### Adjusting share of Si replaced by Ge to reach a target lattice parameter c in ZrSi2 (Cmcm)

Calculations at the PBEsol level in GPAW are used here to find at which share of Si replaced by Ge the lattice parameter c of ZrSi2 (Cmcm) equals 7.631 Å, within 0.009 Å. We can run the calculations at 0, 12.5, 62.5, 87.5 and 100 %, and at no other settings.

The search begins at 87.5 %, which gives 7.670 Å.

As the value is above the target and the direction is not yet known, a run at 62.5 % follows. The result is 7.628 Å.

Being within the tolerance, this result concludes the search.